Here we look for a crystal with a formation energy of −0.7378 eV/atom, within 0.0400 eV/atom, among 10 crystals that contain bismuth. One candidate at a time is calculated with PBE+D3(BJ) using VASP. We already know the mean atomic mass of all candidates. It is listed below.

| candidate | structure | mean atomic mass (u) |
|---|---|---|
| LaBiS2O | P4/nmm | 85.60 |
| Bi4SeS3Cl4 | Pm | 96.07 |
| TaBiC2 | R3m | 103.49 |
| BiSb3Te4S2 | R3m | 114.88 |
| BiP | R3m | 119.98 |
| Ta2AlBiSe8 | P2 | 102.47 |
| BiSbSe4 | P-6m2 | 107.77 |
| Zn2BiBr | P3m1 | 104.91 |
| Hg6BiP | P-6m2 | 180.44 |
| GeBiSbSe4 | R3m | 102.75 |

For crystals that contain bismuth, earlier results show a common pattern: when the mean atomic mass is higher, the formation energy is mostly higher as well. Let's use that to pick candidates. As a first try, TaBiC2 gives 0.7061 eV/atom. Because the result is too high, we choose LaBiS2O, whose mean atomic mass of 85.60 u is lower. Its result is −1.8854 eV/atom. Using a straight line through the two latest results, the estimate is a mean atomic mass of about 93.52 u. Of the candidates left, Bi4SeS3Cl4 (96.07 u) is closest, and its result is −0.7653 eV/atom. That value is close enough to the target of −0.7378 eV/atom, and this crystal is the one the search was after. It took three runs.